Searching films that contain antimony for a target ionisation energy

Among 13 films that contain antimony, we look for an ionisation energy of 5.098 eV, within 0.070 eV. One candidate at a time, HSE06@PBE calculations in GPAW give the ionisation energy. We relax the crystal structures with PBE before these calculations.

We start from the band gap of each candidate, which earlier calculations provide. These values appear in the table below.

```
candidate,crystal structure,film,band gap (eV)
Zr2Rh2BiSb(11-20),R3m,9.0 Å,0.50
Al4SbAsP2(010),Cm,4.1 Å,2.66
Na3Li3Sb2(11-20),P3m1,7.6 Å,1.23
ZnSb(100),Pbca,9.4 Å,1.30
AlGa2Sb2As(100),Imm2,8.6 Å,1.04
Ga3SbP2(110),–,"12 Å, Sb at the surface",0.80
GaAlSb2(11-20),R3m,4.4 Å,1.72
AlGaSbP(11-20),–,"8 Å, Sb at the surface",1.74
Na3Sb(10-10),P6_3/mmc,4.6 Å,0.85
Ga3SbAsP(100),Imm2,8.2 Å,1.25
Al2Ga4Sb4AsP(010),–,"9 Å, P at the surface",1.25
Al5B5Sb2N8(11-20),–,"7 Å, Sb at the surface",1.84
CaMg2Sb2(0001),P-3m1,22.7 Å,1.77
```

Among films that contain antimony, a larger band gap mostly goes with a higher ionisation energy, according to earlier results. This guides which candidate we try. We start with Ga3SbAsP(100), which gives 4.991 eV. Too low, so we pick ZnSb(100), with a larger band gap of 1.30 eV, and get 5.092 eV. This crystal matches the target of 5.098 eV, and the search ends.